Which strain along [100] under uniaxial stress gives SiGe3 (P-4m2) a volume per atom of 22.97 Å³, within 0.02 Å³? Runs with PET-OMat-S in UPET 0.3.1 settle this. Only -1.5, -0.75, 0, +0.75 and +1.5 % may be used as settings for the runs.

The first run, at 0 %, gives 22.87 Å³. The current result is too low. Given that stretching a crystal usually gives it more volume, +0.75 % is the sensible next choice, and it yields 22.98 Å³. That lies within the tolerance, and the search is complete after two runs.